Locating the biaxial strain in the (10-10) plane at which ZrMoN2 (R-3m) attains a given strain normal to the plane

To establish the biaxial strain in the (10-10) plane that gives ZrMoN2 (R-3m) a strain normal to the plane of 1.16 % (tolerance 0.20 %), a series of PET-OMat-S calculations was performed with UPET 0.3.1. Runs are available at -1.5, -0.75, +0.75 and +1.5 % and at no other settings.

An initial calculation at -1.5 % returned 2.02 %.

The current result was too high, and given that a crystal that is stretched in a plane usually gets thinner across it, the appropriate next setting was -0.75 %. This run returned 1.04 %. The result is within the tolerance, and no further runs were needed. In total the search took two runs.